To find a crystal with a minimum direct gap of 5.729 eV, within 0.100 eV, candidates from a set of 8 crystals that contain oxygen are calculated one by one. The calculations use PBE+D3 in CP2K. The geometries were not relaxed with the method used for the values here, but with LDA. The search uses the mean atomic mass of each candidate, already known and given in this table.

| candidate | structure | mean atomic mass (u) |
|---|---|---|
| BaCO3 | Pnma | 39 |
| SiO2 | P4_32_12 | 20 |
| MgGaInO4 | R3m | 39 |
| Ge4SN4O | Cm | 39 |
| MgZn2CdO4 | Pm | 41 |
| LaAlO3 | R-3c | 43 |
| Ag2SiTeO6 | R3 | 47 |
| AlInO3 | R3c | 38 |

Within crystals that contain oxygen, previous results show an opposite trend between the two properties: as the mean atomic mass increases, the minimum direct gap mostly decreases. The next candidate is chosen with this in mind.

First, MgZn2CdO4 is calculated. Its minimum direct gap is 0.754 eV. That is below the target. The next candidate therefore has a lower mean atomic mass: SiO2, at 20 u, which gives 5.731 eV. This is the crystal that was looked for, found after two runs.